Finding the pressure at which GeN2 (Pa-3) reaches a wanted change in volume per atom

This search targets a change in volume per atom of -4.9 % (within 0.2 %) for GeN2 (Pa-3), varying the pressure. All runs use r2SCAN in the unnamed code. Runs can be performed at 5, 10, 15 and 20 GPa, but not at any intermediate setting.

At 5 GPa, the first result is -1.7 %. A value that is too high at an end setting leaves only one direction open. Moving that way, we try 15 GPa next and find -4.8 %. The result falls within the tolerance, and no further runs are needed.